Target: a lattice parameter b of 3.7294 Å for ZrSi2 (Cmcm), within 0.0050 Å. The setting to vary is the share of Si replaced by Ge. All runs use r2SCAN+SOC in the unnamed code. The search is limited to 0, 12.5, 62.5, 87.5 and 100 %. Runs cannot be made at any other setting.

The search starts at 0 %. The result is 3.6674 Å.
Run one sat at the edge of the available settings. It came out too low. The remaining candidates all lie on one side. Next is 62.5 %. Its value is 3.7263 Å.
The target is met at 62.5 %, with 3.7263 Å. In all, two runs were made.